Target shear modulus search across crystals that contain oxygen

We search 9 crystals that contain oxygen for one with a shear modulus of 60.16 GPa, give or take 1.00 GPa, running SevenNet-0 in SevenNet for one candidate at a time.

The formation energies of the candidates come from earlier calculations and are listed below.

<table>
<tr><th>candidate</th><th>formation energy (eV/atom)</th></tr>
<tr><td>La2ZrPbO6 (R-3)</td><td>-2.9045</td></tr>
<tr><td>Ba3Ti2SnO9 (P-3m1)</td><td>-2.8352</td></tr>
<tr><td>In2CuSnO6 (P-6m2)</td><td>-1.2607</td></tr>
<tr><td>LiTaO3 (R3c)</td><td>-2.7481</td></tr>
<tr><td>KNaGa2O4 (P1)</td><td>-1.7528</td></tr>
<tr><td>Mg4HfTiO8 (P222_1)</td><td>-2.9996</td></tr>
<tr><td>MgAl2Ga2CdO8 (Imm2)</td><td>-2.3118</td></tr>
<tr><td>Mg2SeSO8 (Amm2)</td><td>-1.7106</td></tr>
<tr><td>LiAlSiGeO6 (C2)</td><td>-2.4654</td></tr>
</table>

Within crystals that contain oxygen, earlier results show that a higher formation energy mostly means a lower shear modulus. The search relies on this rule for these crystals only.

1. LiTaO3 goes first, with a shear modulus of 71.96 GPa.
2. Above target, so a higher formation energy is next: LiAlSiGeO6 (-2.4654 eV/atom) gives 59.61 GPa.

This crystal fits 60.16 GPa, so the search closes after two runs.